Finding a crystal with a given formation energy among crystals of three elements

In this example we search 14 crystals of three elements for a formation energy of -0.395 eV/atom, allowing 0.090 eV/atom, and we calculate the formation energy of one candidate at a time with r2SCAN in VASP. The table below gives the mean nearest-neighbour distance of every candidate, taken from earlier calculations.

```
candidate,structure,mean nearest-neighbour distance (Å)
MnFeP,P-62m,2.3283
AlIn5Sb6,Cm,2.7819
NbMoO5,I4mm,1.8681
Ca2InPd2,C2/c,2.8402
VInO4,Cmcm,1.7810
MgAl2Se4,I-42m,2.4313
RbCu4Te3,P4/mmm,2.7401
LiGaSe2,Pna2_1,2.4375
ZrMoSi,P-62m,2.6402
Si3SnO8,C2,1.6440
ZrTi3Ge2,I4mm,2.6991
Al4As3P,Amm2,2.4160
CaSnO3,R-3,2.1071
Cd4SnTe5,R-3m,3.0391
```

Within crystals of three elements, earlier results show that a higher formation energy is mostly found together with a larger mean nearest-neighbour distance, and we let this guide the choice.

We start with Si3SnO8, whose formation energy comes out as -2.644 eV/atom.

As the last result is too low, we pick RbCu4Te3, whose mean nearest-neighbour distance of 2.7401 Å is larger, and find -0.325 eV/atom.

With this result inside the tolerance, we have found the crystal we were looking for.